For VCoSi (half-Heusler), the goal is a volume per atom of 15.25 Å³ within 0.20 Å³, and PBE calculations in VASP are used to find the share of Si replaced by Sn that achieves it. Runs were possible at 0, 25, 50, 75 and 100 % and at no other settings, which limits the question to these points.

We begin at 0 %, which yields 13.25 Å³. With the first run at a limit of the range and its value too low, the search could move in one direction only. It turned next to 50 %, and the result was 14.76 Å³.

The straight line through the two latest points crosses the target at about 66 %, and the nearest available setting, 75 %, yields 15.52 Å³. No setting reached the target. The neighbouring settings 50 % and 75 % bracket 15.25 Å³, but neither result falls within the tolerance. The closer of the two is 75 %, at 15.52 Å³, and a straight line between the two results reaches the target at about 66 %.